I had 14 crystals of two elements and wanted one with a maximum atomic spin moment of 1.38 μB, give or take 0.08 μB. Using LDA (VWN) in FLEUR MaX-R8.1, I calculated the maximum atomic spin moment for one candidate after another. Before these calculations, I had relaxed the crystal structures with PBEsol.

Here is the density of states near the Fermi level of each candidate, as found in earlier calculations.

```
candidate    structure  DOS within 0.2 eV of the Fermi level (states/eV per atom)
AlFe3            Fm-3m                                                       1.03
Co2Mo      cubic Laves                                                       1.78
AlCo              R-3m                                                       1.00
Co2Ir        CdI2 type                                                       1.37
MnAs         NiAs type                                                       0.83
Fe4N             Pm-3m                                                       1.11
HfV            WC type                                                       1.54
Mn2Te3            R-3c                                                       0.83
GaFe3       Cu3Au type                                                       0.60
Co4Ni             Immm                                                       1.12
CoRu            P4/mmm                                                       1.46
Mn3Ge            Pm-3n                                                       1.57
Fe3Sn       Cu3Au type                                                       0.91
CoPd            P4/mmm                                                       1.27
```

Earlier results for crystals of two elements show that those with a higher density of states near the Fermi level mostly have a smaller maximum atomic spin moment, and I used this to guide my choice. The search opens with AlFe3, whose maximum atomic spin moment turns out to be 2.27 μB. The result is above the target, so I picked Co2Ir, whose density of states near the Fermi level is higher at 1.37 states/eV per atom. It gives 1.56 μB. The linear estimate from the last two results is a density of states near the Fermi level of about 1.46 states/eV per atom. CoRu, with 1.46 states/eV per atom, is nearest among those left and gives 0.00 μB. So the trail goes cold. The rule behind my search, read together with the values already in hand, points to a density of states near the Fermi level somewhere from 1.37 states/eV per atom to 1.46 states/eV per atom. None of the untried crystals has one there. Of everything I computed, Co2Ir came nearest, with 1.56 μB.